For KBr (rock salt), the volume per atom should reach 37.7 Å³, within 0.2 Å³. The task is to find the share of K replaced by Rb at which this happens. Each run is a PET-OMAD-S calculation in UPET 0.3.1. The set of possible settings is 0, 25, 50, 75 and 100 %, and no others can be run.

A first run is made at 0 %. It gives 35.1 Å³.

The first result, taken at the outermost setting, was under the target. The search can only move one way from there, so 25 % followed, giving 36.5 Å³.

A linear estimate from the last two runs puts the target near 46 %. The closest setting I can use is 50 %. The result there is 37.8 Å³.

The target of 37.7 Å³ is met within the tolerance. The search took three runs.